Te (P3_121): finding the strain along [0001] under uniaxial stress that gives a chosen band gap

At what strain along [0001] under uniaxial stress does the band gap of Te (P3_121) reach 0.34 eV, within 0.01 eV? Calculations with WC in FLEUR MaX-R8.1 answer this question. The calculations start from structures relaxed with another method, HSE06. Only the settings -1, -0.5, 0, +0.5 and +1 % can be computed.

The search starts at 0 %, where the value is 0.44 eV. This is too high. One run does not show which way to go, so a second run follows at +1 %. It gives 0.34 eV. The tolerance is satisfied. The search therefore ends.